**Strain along [010] under uniaxial stress as a control on the mean nearest-neighbour distance of ZnSnAsP (Pmm2)**

The task: find the strain along [010] under uniaxial stress at which ZnSnAsP (Pmm2) has a mean nearest-neighbour distance of 2.4242 Å, within 0.0004 Å. We calculate with revPBE+D3(BJ) in GPAW 26.7.0. Runs are available at -1, -0.5, 0, +0.5 and +1 % and at no other setting, so the answer must be one of these.

We start with 0 % and obtain 2.4201 Å. So far the result is too low. We know that stretching a crystal usually moves its atoms apart. This points us to +0.5 %, and the run there gives 2.4223 Å. A linear estimate from the last two runs points to about +0.93 %. We run at +1 %, the closest setting we have, and get 2.4244 Å. The result matches 2.4242 Å within the tolerance, which ends the search.